Take GaN (wurtzite). Which biaxial strain in the (11-20) plane gives it a minimum direct gap of 2.55 eV, to within 0.04 eV? We'll find out by running GLLB-SC in GPAW 26.7.0. The structures weren't relaxed with the same method. That was done beforehand with LDA. We can't pick any setting we like. We can run at 0, +1.2, +2.4 and +3.6 %, and only there.

We start at 0 %. That gives 3.44 eV. The first run used the extreme setting. Its value came out too high. That leaves one direction. We try +1.2 % and get 3.17 eV. Put a straight line through those two points. The target sits at roughly +4.0 %. We run +3.6 %, the nearest setting, and get 2.57 eV. So the answer is +3.6 %, with 2.57 eV. We needed three runs to get there.